The aim is to find the biaxial strain in the (0001) plane at which GaIn3Se3S (P3m1) has an in-plane stress of -2.01 GPa, to within 0.20 GPa. Calculations were performed with PET-MAD-S 1.6+D3(BJ) using UPET. Results exist for the settings -2, -1, +1 and +2 % only. Intermediate settings were not computed.

The first run, at +1 %, gives 0.90 GPa.

As more stretching needs more tensile stress, and the value obtained so far was too high, the search continued with -1 %. The result was -1.00 GPa.

On a straight line through the last two results, the target lies at approximately -2.1 %. At -2 %, the closest available setting, the value is -2.11 GPa.

The search therefore ends, having required three runs in total.